Using Quantum ESPRESSO 7.5 with PBEsol, we vary the strain along [100] under uniaxial stress for TiTaPb2O6 (P4/mmm) until its transverse strain comes to 0.12 %, within 0.03 %. We can run the calculation at -1, -0.5, +0.5 and +1 %, but not at any other setting.

The first run, at +1 %, gives -0.25 %. Setting +0.5 % is tried next and gives -0.12 %. The choice follows from the last result being too low, since a crystal that is stretched in one direction usually shrinks across it. A linear estimate from the last two runs puts the target near -0.42 %. We run at -0.5 %, the closest available setting, and obtain 0.13 %. The result is close enough to 0.12 %, and no further runs are needed.